### Finding the right change in volume per atom among point defects in crystals that contain sulfur

Which of 12 point defects in crystals that contain sulfur had a change in volume per atom of 3.1 %, within 0.2 %? The change in volume per atom was calculated for one candidate at a time with r2SCAN+D3(BJ) in VASP 6.6.1.

For each candidate, the distance to the site's neighbours was known from previous calculations. These values are collected in the following table.

```
candidate  crystal structure                      defect  mean distance to neighbours (Å)
WMo3Se3S5                 Pm  As-doped, cell of 24 atoms                            2.530
WMoS4                    R3m  Sb-doped, cell of 24 atoms                            2.761
NbW2MoS8               P-6m2                    12.5% Sb                            2.990
WS2                 P6_3/mmc  Au-doped, cell of 24 atoms                            2.549
NbSnS4                 P-3m1  Al-doped, cell of 24 atoms                            2.415
W3MoS8                 P-6m2  Sb-doped, cell of 36 atoms                            2.772
MoSeS                  P-6m2   P-doped, cell of 24 atoms                            2.376
NbSeS                     Pm                      25% Bi                            2.799
In4Se3S                 P3m1                    8.33% Br                            2.872
HfSnSeS3                P3m1  As-doped, cell of 24 atoms                            2.640
W2Te2SeS                P3m1  Cl-doped, cell of 24 atoms                            2.558
W4Te5S3                   Pm                      25% Ta                            2.750
```

For point defects in crystals that contain sulfur, earlier results suggested that a larger distance to the site's neighbours usually meant a larger change in volume per atom, so the search followed that lead.

W4Te5S3 with 25% Ta was calculated first. Its change in volume per atom came to 0.8 %. Since the value was below the target, In4Se3S with 8.33% Br was tried next, with a larger distance to the site's neighbours of 2.872 Å. The result was 0.5 %. In4Se3S with 8.33% Br went against the rule of thumb and moved the result away from the target. Other factors besides the distance to the site's neighbours were at work, and the search continued. With the result too low, the next pick was NbW2MoS8 with 12.5% Sb, whose distance to the site's neighbours was larger at 2.990 Å. It gave 3.1 %. This crystal met the target, and the search ended there.